At which thickness of a film with (110) faces does the density of states near the Fermi level of TiRu (CsCl type) come to 0.617 states/eV per atom, within 0.007 states/eV per atom? Calculations with PBEsol in VASP answer this. Runs are available only at the following settings: 6.5, 8.6, 10.8 and 12.9 Å.

At 10.8 Å, the starting point, the result is 0.678 states/eV per atom. Since the result lies above the target and one run says nothing about the trend, a second run is made at 6.5 Å. It yields 0.752 states/eV per atom. Since the result moved away from the target, the next run is made at 12.9 Å, on the opposite side. It yields 0.618 states/eV per atom. This result is close enough to the target of 0.617 states/eV per atom, and the search stops after three runs.